## Density of crystals of space group Cmcm and selection of a candidate

Among 9 crystals of space group Cmcm, a crystal with a density of 4.7 g/cm³ ± 0.1 g/cm³ is sought. Candidates are calculated one after another using ABINIT at the LDA level.

The table below lists the candidates together with their mean atomic mass, which is available beforehand.

| candidate | mean atomic mass (u) |
|---|---|
| CaSn | 79.4 |
| ScSi | 36.5 |
| CaSi | 34.1 |
| Si | 28.1 |
| Al2O3 | 20.4 |
| BaSn | 128.0 |
| CsSn | 125.8 |
| SrSi | 57.9 |
| TiSi2 | 34.7 |

For crystals of space group Cmcm, earlier results indicate that the density is mostly higher where the mean atomic mass is higher. The candidates are chosen on this basis. A first calculation for Si gave a density of 2.2 g/cm³. Being below the target, the result points to a higher mean atomic mass. For CsSn (mean atomic mass 125.8 u), the calculation gave 4.7 g/cm³. This crystal reproduces 4.7 g/cm³ within the tolerance and is therefore the one that was looked for.